Among 10 crystals that contain scandium, I searched for one with a longitudinal speed of sound of 8.65 km/s, within 0.20 km/s. The calculations used PET-OMat-S in UPET 0.3.1, one candidate per run.

This table lists the known mean atomic mass of every candidate.

| candidate | structure | mean atomic mass (u) |
|---|---|---|
| YScN2 | C2/m | 40 |
| Sc5RuN6 | P-3m1 | 34 |
| ScPt3 | Cu3Au type | 158 |
| Sc2AlGaN4 | Pmmm | 30 |
| ScTiN2 | P-3m1 | 30 |
| Y4MgScRu2 | R-3m | 78 |
| Sc3GaIn2N6 | Pm | 43 |
| ScBiN2 | C2/m | 70 |
| ScRh | CsCl type | 74 |
| Sc4GaN5 | I4/m | 32 |

The choice was guided by earlier results for crystals that contain scandium. In those, a higher mean atomic mass mostly came with a lower longitudinal speed of sound.

The first candidate is Sc2AlGaN4. Its longitudinal speed of sound comes out as 9.07 km/s. The result is above the target. I moved to a crystal with a higher mean atomic mass, YScN2 with 40 u. It comes out at 8.12 km/s. From the last two runs, a linear estimate gives a mean atomic mass of roughly 34 u. Sc5RuN6 has 34 u, the nearest of those left. The result is 8.39 km/s. This falls short. Sc4GaN5 has a lower mean atomic mass, 32 u, so I tried it next. It gives 8.74 km/s. So this is the crystal that meets 8.65 km/s.